This search looks for a band gap of 2.243 eV, within 0.200 eV, among 13 crystals of space group I-4. Each candidate is calculated in turn with HSE03 in VASP. The geometries come from an earlier relaxation with PBEsol.

The mean atomic mass is already known for every candidate, as listed below.

```
candidate    mean atomic mass (u)
BeSO4                          18
AlGaInBiSb4                   113
HfSnS4                         71
ZrSnS4                         56
ScNbGe2O8                      34
AlGaCdS4                       48
AlGaAg2S4                      55
TiSnS4                         49
Ga2CdS4                        54
Al2CuAgS4                      44
GaInCu2Se4                     78
ZnIn2Se4                       87
SiGeO4                         27
```

Among crystals of space group I-4, those with a higher mean atomic mass mostly have a smaller band gap, according to earlier results. The search uses this trend.

We start with Ga2CdS4, which gives 3.184 eV. This exceeds the target. The next candidate has a higher mean atomic mass. We choose HfSnS4, with 71 u, which yields 2.292 eV. The search is complete after two runs, as this crystal meets the target within the tolerance.